The task is to find the biaxial strain in the (0001) plane at which Al3In5N8 (P3m1) has a band gap of 0.27 eV, to within 0.01 eV, using calculations with PBE in ABINIT. Keep in mind that runs are available only at -1.6, -0.8, 0, +0.8 and +1.6 %, so the answer has to be one of these values.

At 0 %, where we start, the calculation gives 0.34 eV. This is too high, and from a single run we cannot tell which way to go, so we make a second run at +1.6 %. It gives 0.39 eV. Fitting a straight line through the last two runs, we expect the target at about −2.24 %, so the next run is at −1.6 %, the nearest possible setting. It gives 0.26 eV. This lies within the tolerance of the target, so the search ends here.